## Finding the biaxial strain in the (001) plane that gives Ba2TiSnO6 (P4/mmm) the volume per atom we want

Our goal here is a volume per atom of 13.186 Å³ for Ba2TiSnO6 (P4/mmm), within 0.030 Å³. We vary the biaxial strain in the (001) plane and calculate each setting with PBEsol in VASP. The runs are limited to -1.2, 0, +1.2 and +2.4 %, and nothing in between.

At 0 %, our first calculation gives 13.397 Å³.

Right now we are too high. Here the physics helps: stretching a crystal usually gives it more volume. That points us to -1.2 %, which gives 13.185 Å³.

This one lands close enough to 13.186 Å³, inside the tolerance, and the search ends.

We can interpolate between the runs to find where exactly 13.186 Å³ falls: at about -1.19 %.